Goal: find, among 9 crystals of space group I-42d, a crystal with a density of 6.3 g/cm³, within 0.1 g/cm³. We run PBE in VASP 6.6.1 on one candidate at a time.

We start from the mean atomic mass of each candidate, which is already known:

```
candidate,mean atomic mass (u)
P,31
CdSb2C,92
BeS2,24
Ga2AsN,57
CdZnS2,60
Si3Ge,39
ZnSiP2,39
ZnSnN2,53
Hg,201
```

For crystals of space group I-42d, a higher mean atomic mass has mostly gone with a higher density in earlier results, so that's a useful guide here.

We begin with Ga2AsN and get a density of 5.6 g/cm³.

This is too low. A crystal with a higher mean atomic mass is next. This is CdSb2C, with a mean atomic mass of 92 u. It gives 6.3 g/cm³.

So this is the crystal we were looking for.